At what biaxial strain in the (0001) plane does the volume per atom of CdHgTeS (P3m1) reach 31.62 Å³, to within 0.07 Å³? We answer this with PW91 calculations in SIESTA. Since calculations could be done at -2, -1, 0, +1 and +2 % only, the question must be answered among these values.

We begin at 0 % and obtain 31.40 Å³.

Because stretching a crystal usually gives it more volume and the current value is too low, the search moves to +2 %. The result there is 32.11 Å³.

The linear estimate from the last two runs is about +0.6 %. The nearest setting we can use is +1 %, giving 31.75 Å³.

No available setting meets the tolerance. The neighbouring settings 0 % and +1 % bracket 31.62 Å³, yet both miss it. +1 % comes closest, with 31.75 Å³, and linear interpolation puts the target at roughly +0.6 %.